For Al2Ga2SbAs3 (Fmm2), the shear strain between [001] and [010] is varied until the minimum direct gap reaches 0.902 eV within 0.010 eV. All runs use r2SCAN in VASP 6.6.1. These calculations start from structures relaxed with another method, PBEsol. Only the settings 0, +1.8, +3.6 and +5.4 % are supported for runs.

Starting at +3.6 %, the run returns 0.998 eV. Too high, but a single run cannot show which way to move. The second run, at +5.4 %, yields 0.903 eV. That lies within the tolerance, which ends the search.